**Progress on screening crystals that contain zirconium by band gap**

Among 11 crystals that contain zirconium, we are looking for a band gap of 0.733 eV, within 0.040 eV, calculating one candidate after another with optB88-vdW in CP2K. The crystal structures were relaxed beforehand with r2SCAN+D3(BJ).

Below is the mean atomic mass for every candidate, known before the search starts.

```
candidate,mean atomic mass (u)
ZrHf2Te2Se4 (P3m1),113.25
ZrHf2Te3Se2S (Cm),113.45
ZrHf2SeS5 (P3m1),76.39
ZrO2 (R-3m),41.07
ZrWSe2S2 (Pm),82.85
ZrSe2 (R-3m),83.06
ZrPtS4 (P2/m),69.09
ZrSnS4 (P2/m),56.36
ZrHfSn2S8 (Pm),63.63
ZrHf2Te2S4 (C2/m),92.40
Zr2PtSnS8 (C2/m),62.73
```

We lean on earlier results for crystals that contain zirconium, in which a higher mean atomic mass mostly goes together with a smaller band gap.

Our first calculation, for ZrHf2SeS5, gives 0.597 eV. Since we fell short, the next candidate is ZrPtS4, whose mean atomic mass is lower at 69.09 u. It comes out at 0.718 eV. So this is the crystal we were looking for, and the search ends after two runs.